You wanted to know which of the 9 crystals that contain copper has a maximum zone-centre phonon frequency without LO shift of 324 cm⁻¹, within 4 cm⁻¹. Since the maximum zone-centre phonon frequency without LO shift has to be calculated for one candidate at a time, I ran them one after another with EAM in LAMMPS 22 Jul 2025.

The mean atomic mass, which did not need calculating, is given for each candidate in the table below.

| candidate | structure | mean atomic mass (u) |
|---|---|---|
| Co3NiCu4 | C2 | 61.21 |
| Al2Cu | antifluorite | 39.17 |
| Cu2Au | CdI2 type | 108.02 |
| CuAgPt2 | Heusler | 140.39 |
| Al6CuPt | P4/mmm | 52.56 |
| Co2NiCu | P4/mmm | 60.03 |
| Co2NiCu2 | Immm | 60.73 |
| NiCu2Ag | F-43m | 73.41 |
| CoCu3 | Pmm2 | 62.39 |

Among crystals that contain copper, a higher mean atomic mass has mostly gone with a lower maximum zone-centre phonon frequency without LO shift in earlier results, which helped decide which candidate to try.

The search began with Al6CuPt, at 309 cm⁻¹. Being too low, the result pointed to a crystal with a lower mean atomic mass. That was Al2Cu, at 39.17 u, with a result of 322 cm⁻¹. That makes this crystal the one being looked for, and the search stops here.